Goal: among 9 point defects in crystals that contain tin, find one whose maximum gap near the Fermi level is 0.41 eV within 0.06 eV. Calculations use PBE in GPAW 26.7.0, one crystal at a time.

For each candidate, the distance to the site's neighbours is known from earlier calculations:

```
candidate   crystal structure                                                               defect  mean distance to neighbours (Å)
SnC               zinc blende                                                                25% B                             1.75
TiSi2SnO8                Immm                                           Sb-doped, cell of 36 atoms                             2.03
GeSnSe4                   I-4  In-doped, +1.5% biaxial strain in the (001) plane, cell of 30 atoms                             2.63
CdSnF6                    R-3                                           Sb-doped, cell of 32 atoms                             2.04
ScSnSe2I                I-4m2                                           In-doped, cell of 25 atoms                             3.07
SiSnC2                    R3m                                           Al-doped, cell of 28 atoms                             2.09
Si7Sn                   P-43m                                           Ga-doped, cell of 32 atoms                             2.48
GeSn2Te2Se                 Cm                                                              12.5% I                             3.20
GeSnTeSe                  R3m                                            I-doped, cell of 28 atoms                             3.13
```

Earlier results show a trend for point defects in crystals that contain tin. A larger distance to the site's neighbours usually comes with a smaller maximum gap near the Fermi level. We choose candidates with this in mind.

The first candidate is GeSn2Te2Se with 12.5% I. Its maximum gap near the Fermi level comes out as 0.25 eV. Below target. I-doped GeSnTeSe has a smaller distance to the site's neighbours, 3.13 Å, and gives 0.45 eV. The result meets the target of 0.41 eV, so this is our crystal.